Using VASP at the r2SCAN level, we search for the pressure that brings the density of TaNbN2 (Cm) to 9.826 g/cm³ within 0.020 g/cm³. Within this study, simulations are restricted to 0, 3, 6 and 12 GPa.

Starting from 0 GPa, the result is 9.594 g/cm³. The value so far is too low. Since pressure raises the density, the next run uses 6 GPa and gives 9.825 g/cm³. This value is within the tolerance, and the search stops here after two runs.